### Biaxial strain in the (100) plane needed for a given volume per atom in WSnO4 (Pnna)

The question here is at which biaxial strain in the (100) plane the volume per atom of WSnO4 (Pnna) reaches 13.87 Å³, within 0.04 Å³. It is answered with PET-OMAD-S calculations in UPET 0.3.1. For this question the available runs cover -1, 0, +1 and +2 % only.

At 0 %, the starting point, the calculation yields 13.56 Å³. Given that stretching a crystal usually gives it more volume, a result that is too low calls for a move toward +2 %. The run there gives 13.98 Å³. As the target sits between the results at 0 % and +2 %, the next calculation uses +1 % from within that range, with the result 13.77 Å³. The search ends without a setting inside the tolerance. The target of 13.87 Å³ lies between the results for +1 % and +2 %, which are neighbours among the available settings, but both miss it. The closest is +1 %, with 13.77 Å³. Interpolating linearly between them places the target at roughly +1.5 %.